To determine at which biaxial strain in the (001) plane the density of TiVO4 (Cmmm) comes to 4.137 g/cm³ (within 0.010 g/cm³), we performed a series of MACE-MPA-0 calculations with MACE. Runs can be carried out only at 0, +1, +2 and +3 %, with no intermediate settings.

Starting at 0 %, we obtain 4.257 g/cm³. With the current value too high, the choice of the next setting follows from the fact that stretching a crystal usually lowers its density. Accordingly, +2 % is calculated next and yields 4.157 g/cm³. This moves toward the target without reaching it, and the next run, further on at +3 %, yields 4.103 g/cm³. The search ends without a setting inside the tolerance. The neighbouring settings +2 % and +3 % give results on either side of 4.137 g/cm³, and of these, +2 % is the closer, with 4.157 g/cm³. Linear interpolation between the two gives about +2.4 % for the target.